# A search among crystals of space group R-3m for a target mean nearest-neighbour distance

The aim is to identify which of 11 crystals of space group R-3m has a mean nearest-neighbour distance of 1.911 Å, to within 0.040 Å. The mean nearest-neighbour distance is calculated with r2SCAN in the unnamed code, one candidate at a time. Each candidate is listed below together with its mean atomic mass, which is already known.

```
candidate  mean atomic mass (u)
Mg6Sb3As                     59
NaBiTe2                     122
Ta2Nb3P5                     80
Ti3Co4Rh                     60
AgAsSe2                      85
SnN3                         40
SnB3                         38
TaMoN2                       76
VB2                          24
Pd                          106
Ti2AlC                       34
```

As earlier results for crystals of space group R-3m show, those with a higher mean atomic mass mostly have a larger mean nearest-neighbour distance as well, and this relationship informs the order in which candidates are examined. As the first candidate, Ti3Co4Rh is calculated, yielding a mean nearest-neighbour distance of 2.392 Å. Since the result exceeds the target, the next candidate is chosen with a lower mean atomic mass. This is VB2, with a mean atomic mass of 24 u, and its calculation yields 1.872 Å. With this result, the crystal sought has been found, the target of 1.911 Å having been met after two runs.